The density of Nb3B2 (P4/mbm) is to reach 10.56 g/cm³, within 0.20 g/cm³, by choice of the share of Nb replaced by Hf. Runs use HISS in the unnamed plane-wave code. No settings other than 0, 16.7, 50, 83.3 and 100 % are available for runs.

The first run, at 83.3 %, gives 11.97 g/cm³.

Too high, with no direction known from one run. A second run at 16.7 % yields 8.93 g/cm³.

A linear estimate through the last two results gives about 52 %. Nearest available is 50 %: 10.56 g/cm³.

This is within the tolerance. The search is complete after three runs.

For reference, the complete sequence of runs is tabulated below.

| share replaced (%) | density (g/cm³) |
|---|---|
| 83.3 | 11.97 |
| 16.7 | 8.93 |
| 50 | 10.56 |